It is asked which of 11 crystals that contain germanium has a minimum direct gap of 2.5 eV, within 0.1 eV. The minimum direct gap is calculated with PBEsol in VASP 6.6.1 for one candidate at a time. The crystal structures had been relaxed beforehand with PBE.

The following table gives the mean atomic mass of the candidates, which is available before any calculation is made.

```
candidate	structure	mean atomic mass (u)
Si2GeSnO8	C2	31.3
Mg3CdGe4O8	Pm	37.7
Mg2GeSnO6	R3	33.6
Li3GeC2	Imm2	19.6
Si10GeSn	Cm	39.3
Si3Ge	P3	39.2
Ge2N2O	Cmc2_1	37.9
SiGe	R-3m	50.4
Mg2WGeO6	R3	40.1
MgZn2GeO4	P-42m	36.5
SiGeO4	I4_1md	27.5
```

In earlier results for crystals that contain germanium, the minimum direct gap mostly falls as the mean atomic mass rises, a higher mean atomic mass going with a smaller minimum direct gap. This trend guides the selection.

The first candidate is Mg2WGeO6, for which a minimum direct gap of 2.0 eV is obtained. This result is too low, so a crystal with a lower mean atomic mass is taken next: MgZn2GeO4, with a mean atomic mass of 36.5 u. It gives 1.1 eV. The result for MgZn2GeO4 moved away from the target, contrary to the rule of thumb, so the mean atomic mass evidently does not account for everything. The search is continued. A crystal with a lower mean atomic mass is needed because the last value is too low. The choice falls on SiGeO4 (mean atomic mass 27.5 u), which gives 2.5 eV. With this, the crystal that was sought has been found.